The task is to find the pressure at which Al2CO (P-6m2) has a minimum optical phonon frequency of 325.27 cm⁻¹, to within 0.70 cm⁻¹. The answer is sought through r2SCAN calculations in VASP. Only the settings 0, 3, 6 and 9 GPa may be used for the runs.

At 6 GPa, the starting point, the result is 335.30 cm⁻¹. The result lies above the target. To learn which way to go, a second calculation is made at 3 GPa, giving 330.75 cm⁻¹.

Drawing a straight line through the two latest results gives roughly −0.6 GPa. The run is made at 0 GPa, the nearest available, and returns 325.06 cm⁻¹. That result lies within the tolerance, and the search is complete.

All runs are summarised in the table below, in chronological order.

| pressure (GPa) | min. optical phonon at Γ (cm⁻¹) |
|---|---|
| 6 | 335.30 |
| 3 | 330.75 |
| 0 | 325.06 |